A series of r2SCAN calculations in VASP was undertaken to establish the strain along [1-100] under uniaxial stress at which the transverse strain of Hf3Nb2N5 (R-3m) lies within 0.03 % of 0.31 %. The runs are restricted to -1, -0.5, +0.5 and +1 %, and no other settings are available.

The initial run was made at +0.5 % and produced −0.15 %.

Because a crystal that is stretched in one direction usually shrinks across it, a value that is too low indicates which side of the range to pursue. The run at −1 % was chosen on that basis and yields 0.29 %.

This lies within the tolerance of the target, and the search is concluded after two runs.